The aim was to find which of 10 films with (110) faces that contain sulfur had an electron affinity of 5.4 eV, within 0.1 eV. The electron affinity was calculated with PBEsol in VASP, one candidate at a time.

The band gap of each candidate was known from earlier calculations and is listed in the table below.

| candidate | crystal structure | film | band gap (eV) |
|---|---|---|---|
| InAgS2(110) | I-42d | 8.2 Å | 1.23 |
| CsKS(110) | half-Heusler | 5.5 Å | 1.82 |
| ZrSiSO3(110) | – | 9 Å, S at the surface | 2.07 |
| SnSeS(110) | Imma | 13.3 Å | 0.42 |
| BaSrS2(110) | – | 8 Å, Ba at the surface | 2.10 |
| Pb3SeS2(110) | I4/mmm | 11.9 Å | 0.99 |
| Ba2MgSO6(110) | Fm-3m | 8.2 Å | 1.15 |
| BaS(110) | rock salt | 6.7 Å | 1.11 |
| Cu4SO(110) | P-43m | 6.4 Å | 0.61 |
| ZnS(110) | – | 10 Å, S at the surface | 2.40 |

Earlier results for films with (110) faces that contain sulfur had shown that those with a larger band gap mostly had a smaller electron affinity. This guided the choice of candidates.

The first candidate was Cu4SO(110), with an electron affinity of 4.7 eV. The result fell short of the target, and SnSeS(110), whose band gap was 0.42 eV, was chosen for its smaller band gap. It gave 5.4 eV. With this result, the crystal that had been sought was found after two runs.